A search among crystals of four elements for a wanted value of density

The aim was to find, among 13 crystals of four elements, a crystal whose density is 6.1 g/cm³ to within 0.3 g/cm³. Each candidate was calculated separately using SevenNet-l3i5 in SevenNet. The mean atomic mass is already known for all candidates:

| candidate | mean atomic mass (u) |
|---|---|
| Ta3VCN3 (P3m1) | 80.98 |
| LiCuPbN2 (P-4m2) | 61.14 |
| ScAl2InO6 (P2_1/c) | 30.97 |
| YAlGaN3 (P2_1) | 37.94 |
| HfTiW2Mo2 (Imm2) | 130.99 |
| Ba2HfPbO6 (I4/m) | 75.63 |
| SrRu2PbO6 (Imm2) | 59.30 |
| LaScAl2O6 (P-3m1) | 33.38 |
| Li2Al3AgO6 (C2/m) | 24.89 |
| LiSbSeO (R3m) | 55.92 |
| La2CdSiO6 (R-3) | 51.43 |
| Li2MgMn3O8 (R-3m) | 23.64 |
| CaLaSn2O6 (R32) | 51.24 |

As a guide, earlier results for crystals of four elements suggest that a higher mean atomic mass usually goes with a higher density, and candidates are chosen on that basis.

The first candidate is Li2Al3AgO6, with a calculated density of 4.3 g/cm³. That is too low, so the next candidate should have a higher mean atomic mass: YAlGaN3, at 37.94 u. It gave 4.8 g/cm³. A linear estimate from the last two points places the target near a mean atomic mass of 71.87 u. The closest remaining candidate is Ba2HfPbO6, at 75.63 u, which yielded 8.1 g/cm³. Draw a straight line through the last two points. It reaches the target at a mean atomic mass of roughly 52.79 u. La2CdSiO6, at 51.43 u, is the closest match left. It gives 6.7 g/cm³. The value is too high. Moving to a lower mean atomic mass, the next candidate was CaLaSn2O6, with 51.24 u, and it gave 6.0 g/cm³. This crystal is accordingly the one that was being looked for, and no further candidates need to be examined.